I was looking for one among 11 crystals that contain gadolinium with an elastic constant C12 of 123.1 GPa, to within 4.0 GPa. Each candidate was calculated in turn in SevenNet 0.13.0 using SevenNet-0. For each candidate, the formation energy from earlier calculations is shown in the table.

```
candidate  structure  formation energy (eV/atom)
GdMn2AlAs       I4mm                     −0.5046
Ce2GdO3        P-3m1                     −2.9078
Gd3TiC         Pm-3m                      0.0578
LaGdO3          P3m1                     −3.4579
ThGd       CsCl type                      0.1188
GdLuO3          P3m1                     −3.5452
Gd2GaAu2P      P-6m2                     −0.9039
LaGdP2O8       I-4m2                     −3.0456
Gd3ZnC         Pm-3m                     −0.3302
Gd2CuS4       I4/mmm                     −1.3644
GdGaO3           R3c                     −2.6700
```

For crystals that contain gadolinium, a higher formation energy had mostly gone with a lower elastic constant C12 in earlier results. I chose candidates with that in mind. My first pick was LaGdP2O8, with a result of 26.4 GPa. Since the value was too low, I went for GdLuO3, with a lower formation energy of −3.5452 eV/atom. It came out at 150.4 GPa. Joining the last two results with a straight line gave about −3.4352 eV/atom for the formation energy needed. I picked LaGdO3 (−3.4579 eV/atom), the nearest one left, and got 124.9 GPa. That matched the target of 123.1 GPa within the tolerance, which made this crystal the answer.